The question is: what biaxial strain in the (100) plane brings the density of Zr3Ru2WSi3 (Amm2) to 8.634 g/cm³, to within 0.006 g/cm³? The calculations use PBEsol in VASP. Only the following settings can be used in a run: 0, +0.5, +1 and +1.5 %.

Run 1 is at 0 % and gives 8.674 g/cm³. The next run uses +1 % and gives 8.600 g/cm³. This choice follows from two facts: the value so far is too high, and stretching a crystal usually lowers its density.

The linear estimate from the last two runs is about +0.54 %. At +0.5 %, the nearest available setting, the result is 8.637 g/cm³. The value is close enough to the target of 8.634 g/cm³, so no further run is needed.